To identify which of 13 crystals that contain lanthanum has a minimum direct gap of 4.559 eV within 0.100 eV, we compute the minimum direct gap of individual candidates sequentially with HSE06@PBE in GPAW. Structural relaxation preceded the present calculations and was carried out with r2SCAN. The table below lists the previously known mean atomic mass of each candidate.

```
candidate  structure  mean atomic mass (u)
LaAl2InO6        R32                  40.4
LaYAl2O6       P-3m1                  37.8
NaLaSn2O6      Fm-3m                  49.5
La2MgSiO6     P4/mmm                  42.6
NaLaZr2O6     P4/mmm                  44.0
LaAl2BiO6      I-42m                  49.8
LaTlSe2         R-3m                 125.3
LaTlS2          R-3m                 101.9
LaTa2AlO8         C2                  54.6
CsLaNb2O7     P4/mmm                  51.8
LaTlTe2         R-3m                 149.6
LaAlPbO4        I4mm                  62.4
LaAgO2          R-3m                  69.7
```

Among crystals that contain lanthanum, previous calculations indicate that a higher mean atomic mass generally accompanies a smaller minimum direct gap, and the selection is made accordingly.

We begin with LaTlTe2, for which the minimum direct gap comes out as 2.287 eV. With the result too low, LaAgO2 is selected for its lower mean atomic mass (69.7 u). Its calculated value is 4.549 eV. Its result meets the target of 4.559 eV, so this is the crystal that was looked for.